# Finding a target bulk modulus among crystals of space group P31m

Among 13 crystals of space group P31m, we look for a bulk modulus of 74 GPa, to within 6 GPa, running PET-MAD-S 1.6 in UPET 0.3.1 for one candidate after another.

From earlier calculations, each candidate has a known mean nearest-neighbour distance:

```
candidate      mean nearest-neighbour distance (Å)
Zn6Te3Se2S                                  2.4584
SiGe6Sn5                                    2.5496
TaNbC                                       2.1797
HfSn5C6                                     2.1823
Al2Ga3InP3N3                                2.0743
Sc2AlIn3N6                                  2.0271
Ga6As5N                                     2.2443
Al6Sb2As3P                                  2.4662
Zn3Hg3Te5Se                                 2.6503
Mg3Zn5CdSe9                                 2.4869
GaIn2Cu3Se3S3                               2.3695
AlB5P5N                                     1.8407
TiMoC                                       2.1137
```

The choice is guided by earlier results for crystals of space group P31m: where the mean nearest-neighbour distance is larger, the bulk modulus is mostly lower.

Starting with GaIn2Cu3Se3S3 gives 64 GPa. Too low. Turning to a smaller mean nearest-neighbour distance, the next candidate is Ga6As5N (2.2443 Å), which gives 76 GPa. This is the crystal that was looked for. It meets 74 GPa, and the search needed two runs.